Goal: a formation energy of −1.626 eV/atom, within 0.070 eV/atom. Candidates: 8 crystals of three elements. Method: PBE+U in VASP, one candidate per run.

The table below gives the known mean atomic mass of each candidate.

```
candidate  structure  mean atomic mass (u)
GdCoSb          Pnma                112.65
Cs3Mn2O4        Fddd                 63.62
EuSi2Sn2      P4_2mc                 89.11
Mg3Mn2O6        R-3c                 25.34
MnBO3           C2/c                 22.75
Na4V5O12         P-3                 25.65
Mn3Ni3O8        R-3m                 33.49
Y3NiO6        Cmc2_1                 42.14
```

The rule for crystals of three elements is simple. A higher mean atomic mass mostly comes with a higher formation energy. So mean atomic mass guides the search.

MnBO3 is calculated first. Its formation energy is −2.413 eV/atom.

That is too low. So a crystal with a higher mean atomic mass is next: Y3NiO6, with 42.14 u. It gives −3.221 eV/atom.

The result for Y3NiO6 moved away from the target. This goes against the rule of thumb. So the mean atomic mass is not all that counts. The search goes on. With the value too low, the next candidate is EuSi2Sn2, with a higher mean atomic mass (89.11 u). It yields 0.000 eV/atom.

A linear estimate from the last two results gives a mean atomic mass of about 65.40 u. The closest remaining candidate is Cs3Mn2O4 (63.62 u). Its result is −1.619 eV/atom.

This crystal matches the target. The search ends.